# Searching among crystals of space group I4mm for a crystal with a given effective electron mass

I search 11 crystals of space group I4mm for an effective electron mass of 0.938 mₑ, allowing 0.030 mₑ. One candidate at a time, I compute the effective electron mass with PBEsol in the unnamed code. The table below shows the band gap for every candidate, taken from earlier calculations.

| candidate | band gap (eV) |
|---|---|
| Cs2PtClF5 | 2.4 |
| KNa2AgO2 | 1.8 |
| Th4Se3SO4 | 0.7 |
| KNa2AuO2 | 2.0 |
| KNaMnF4 | 1.6 |
| BaSrCa2Sb2O | 0.5 |
| Ba4I2BrClF4 | 4.3 |
| TaNbO5 | 1.3 |
| TaSbO5 | 1.9 |
| BaSr3Zr2Sn2O12 | 2.6 |
| Y4Cu4Se3SO4 | 1.4 |

Among crystals of space group I4mm, a larger band gap has mostly gone with a larger effective electron mass in earlier results, and this guides my choice.

First I calculate KNa2AgO2: 0.712 mₑ. To bring the value up I need a larger band gap, so I calculate Cs2PtClF5 (2.4 eV) and find 1.789 mₑ. A straight line through the last two results puts the target at a band gap of about 1.9 eV. Of the crystals left, TaSbO5 comes nearest (1.9 eV), and it gives 0.938 mₑ. This crystal meets the requirement, and the search ends.